## Minimum direct gap across crystals that contain sulfur and the search for a target value

Among 13 crystals that contain sulfur, I looked for one with a minimum direct gap of 0.500 eV to within 0.100 eV. The calculations were done with r2SCAN in the unnamed plane-wave code, one candidate at a time. The table below lists the formation energy for each candidate, taken from earlier calculations.

```
candidate             formation energy (eV/atom)
InAg2BS4 (I-4)                            -0.470
LiBS2 (I-42d)                             -0.938
ZnCdHgS3 (Imm2)                           -0.665
AlCuSeS (R3m)                             -0.791
MgH2SO5 (C2/c)                            -1.802
Zn2SeS (P-4m2)                            -0.913
ZnCd2Se2S (I-4m2)                         -0.801
TiS2 (Pca2_1)                             -1.324
MgAg2SnTe3S (Cc)                          -0.443
Zn2CdHg3Se3S3 (P31m)                      -0.535
Zn2Cd3Se2S3 (R3m)                         -0.818
Cd4SeS3 (Pmm2)                            -0.807
Ge8Te4SeS3 (R-3m)                         -0.040
```

In earlier results for crystals that contain sulfur, the ones with a higher formation energy were mostly the ones whose minimum direct gap was smaller, and that guided the order of the search.

1. I started with Cd4SeS3, which gave 1.330 eV.
2. Too high, so the search moved to a higher formation energy. The next candidate, Zn2CdHg3Se3S3 with -0.535 eV/atom, gave 0.532 eV.

Since that is close enough to 0.500 eV, this crystal is the one the search was meant to find, and the search ends after two runs.